## The density of Ti5C2N3 (R-3m) as a function of biaxial strain in the (0001) plane

Calculations with MACE-MPA-0 in MACE 0.3.16 serve to find the biaxial strain in the (0001) plane that brings the density of Ti5C2N3 (R-3m) to 5.263 g/cm³, to within 0.010 g/cm³. Calculations are available only at -3, -2, -1 and 0 %, so the answer must be chosen from these settings.

The search begins at -3 % with a value of 5.404 g/cm³. Because stretching a crystal usually lowers its density, a value that is too high calls for a move to -2 %. That setting gives 5.330 g/cm³. A straight line through the last two runs reaches the target near -1.1 %. The nearest available setting, -1 %, gives 5.257 g/cm³. The result is within the tolerance, which ends the search after three runs.